Question: at which biaxial strain in the (100) plane does the minimum direct gap of SnO2 (rutile) reach 1.62 eV, within 0.02 eV? Answered with r2SCAN calculations in VASP 6.6.1. Calculations can be done at -1, 0, +1 and +2 % only.

Run 1 at -1 % yields 1.85 eV. First run at an extreme setting: the value is too high. All remaining settings lie on one side of it. Next is 0 %, with a result of 1.73 eV.

From a linear estimate, the target lies at about +0.9 %. Running the nearest setting, +1 %: 1.62 eV. That is near enough to 1.62 eV, so the search ends after three runs.